The aim here is to find the shear strain between [110] and [001] at which InP (zinc blende) has a minimum direct gap of 1.170 eV, within 0.007 eV. The minimum direct gap was calculated with HSE03 in VASP. We did not relax the structures again. They had already been relaxed with PBEsol. Runs could be performed only at 0, +1.2, +2.4 and +3.6 %.

At +2.4 %, the first calculation yields 1.227 eV. This lies above the target. To learn in which direction the value changes, a second run was made at +3.6 %, giving 1.173 eV. At +3.6 %, the result of 1.173 eV lies within the tolerance, and the search ends after two runs.